The task: find the biaxial strain in the (110) plane that gives TaC (rock salt) a density of 14.93 g/cm³, within 0.01 g/cm³. We calculate with PBEsol in the unnamed code. We restrict the search to the settings we can compute, which are -1.5, -1, -0.5 and 0 %.

Run one uses 0 % and yields 14.64 g/cm³. Physics points the way here: stretching a crystal usually lowers its density. With the value too low, we pick -1 %. The result is 14.83 g/cm³. Fit a straight line to the last two points. It predicts the target at about -1.53 %. At -1.5 %, the nearest setting, we obtain 14.93 g/cm³. This meets the target of 14.93 g/cm³. The search ends.

Read the table from top to bottom to follow the runs as they happened.

```
strain (%),density (g/cm³)
0,14.64
-1,14.83
-1.5,14.93
```